## Target band gap of SrSe (rock salt): scan in pressure

For SrSe (rock salt), the pressure is varied until the band gap is within 0.02 eV of 1.90 eV. All runs use PBE in FLEUR MaX-R8.1. Crystal structures were relaxed with r2SCAN before these calculations. Calculations are available only at 0, 2, 4 and 8 GPa.

Run 1: 0 GPa, result 2.23 eV. Result of the first run, at an extreme setting: too high. Settings on one side are therefore excluded, and 2 GPa is run next. It gives 2.14 eV. A linear estimate based on the last two runs gives 7.3 GPa. The closest available setting is 8 GPa. It yields 1.90 eV. That lies within the tolerance, so no further runs are made.